We look among 10 crystals of space group R3 for one with a volume per atom of 15.5 Å³, within 0.9 Å³. The volume per atom is calculated for one candidate at a time, with PBE in CP2K 2026.2.

Below, each candidate appears with its known mean atomic mass.

\begin{tabular}{lr}
\hline
candidate & mean atomic mass (u) \\
\hline
K6NbAsSe8 & 64.64 \\
Mg2TiSnO6 & 31.12 \\
Sr2CaGa3Si3H3 & 42.65 \\
Co3IrSi4 & 60.17 \\
ScTiBi2O6 & 60.68 \\
K6NbPSe8 & 61.89 \\
Zr3Nb3SnSb & 99.11 \\
Pt4Bi7Sb & 197.08 \\
YAl3O6 & 26.58 \\
K6NbSbSe8 & 67.56 \\
\hline
\end{tabular}

In earlier results for crystals of space group R3, a larger volume per atom mostly comes with a higher mean atomic mass. Candidates are chosen with this in mind.

1. First, ScTiBi2O6: the volume per atom is 13.4 Å³.
2. Since the value is too low, we try K6NbSbSe8. Its mean atomic mass of 67.56 u is higher. The result is 34.0 Å³.
3. Since the value is too high, we try K6NbPSe8. Its mean atomic mass of 61.89 u is lower. The result is 33.2 Å³.

We report a negative result. Based on the data and the selection rule, the sought crystal should have a mean atomic mass from 60.68 u to 61.89 u. The remaining candidates all lie outside this interval. ScTiBi2O6 came closest, with 13.4 Å³.